Finding a crystal with a target band gap among crystals that contain tellurium

Among 10 crystals that contain tellurium, we search for one with a band gap of 4.9 eV, within 0.2 eV, calculating each candidate in turn with mTASK in VASP 6.6.1. Before these calculations, r2SCAN relaxes the crystal structures.

The following table gives the known mean atomic mass of each candidate.

\begin{tabular}{lr}
\hline
candidate & mean atomic mass (u) \\
\hline
Ag2SiTe3 (Cmc2\_1) & 104 \\
ZnTe (zinc blende) & 96 \\
MgTe (zinc blende) & 76 \\
MgTe (wurtzite) & 76 \\
Hg3TeSeS (Imm2) & 140 \\
In2CuAgTe4 (I-4) & 114 \\
Mg2TeSe (I-42d) & 64 \\
MgCdTe2 (Pmc2\_1) & 98 \\
Ga2TeSeS (Cc) & 76 \\
HgCdTe2 (Pmc2\_1) & 142 \\
\hline
\end{tabular}

Earlier data on crystals that contain tellurium suggest that the mean atomic mass and the band gap move apart: a higher mean atomic mass mostly comes with a smaller band gap. The choice of candidates follows this.

1. For In2CuAgTe4, the first candidate, the calculation returns 0.8 eV.
2. Too low. We turn to Mg2TeSe, whose mean atomic mass is lower at 64 u, and obtain 5.0 eV.

With 5.0 eV, Mg2TeSe hits the target of 4.9 eV. The search takes two runs.